Goal: a bulk modulus of 199 GPa, within 7 GPa, among 12 crystals of space group R-3m. Candidates are run singly with optB88-vdW in SIESTA.

Earlier calculations provide the following mean nearest-neighbour distances for the candidates.

| candidate | mean nearest-neighbour distance (Å) |
|---|---|
| Mg3ZnO4 | 2.13 |
| Ge2SeS | 2.80 |
| BaSrF4 | 2.53 |
| ZnGeN2 | 2.12 |
| FeCl2 | 2.48 |
| HgCl2 | 2.73 |
| ZnSiN2 | 2.01 |
| SrPbF4 | 2.51 |
| YGaN2 | 2.29 |
| Cd | 3.06 |
| Sr2NF | 2.62 |
| CoCl2 | 2.44 |

Earlier results for crystals of space group R-3m mostly pair a larger mean nearest-neighbour distance with a lower bulk modulus. The next candidate is chosen on that basis. Mg3ZnO4 is calculated first and gives 151 GPa. The result is below target. Next is ZnSiN2, with a smaller mean nearest-neighbour distance of 2.01 Å, giving 216 GPa. Estimating linearly, the target corresponds to a mean nearest-neighbour distance of about 2.04 Å. ZnGeN2, at 2.12 Å, is run next and gives 197 GPa. That meets the target within the tolerance. This crystal is the one sought, and the search ends here.